Our aim is a crystal with a bulk modulus of 42.8 GPa, within 9.0 GPa, among 13 crystals that contain hafnium. We calculate candidates one after the other with PET-OMAD-S in UPET 0.3.1.

Earlier calculations give the volume per atom for each candidate, as the table lists.

```
candidate        structure  volume per atom (Å³)
HfNiSn        half-Heusler                 18.39
HfS2                 Fd-3m                 22.10
ZrHfTi2S8             C2/m                 20.40
Hf2VCN2               P3m1                 10.64
HfSiO4              I4_1/a                  9.61
Zr2Hf2Ti3N7            R3m                 10.61
HfTiN2                C2/m                 10.42
HfAl3B8             P6/mmm                  8.84
HfTaN                 P31m                 13.96
ZrHf3Ti2C3N3          P31m                 11.21
HfTiSi4               F222                 14.88
HfNbN2               P-6m2                 10.88
Hf2Ti2CN             I-4m2                 14.31
```

The choice follows a trend from earlier results for crystals that contain hafnium: where the volume per atom is larger, the bulk modulus is mostly lower.

The search begins with HfSiO4. Its bulk modulus is 246.5 GPa. The result is too high, so we move to a crystal with a larger volume per atom: ZrHfTi2S8, with 20.40 Å³. It gives 44.6 GPa. This crystal meets the criterion, and the search closes.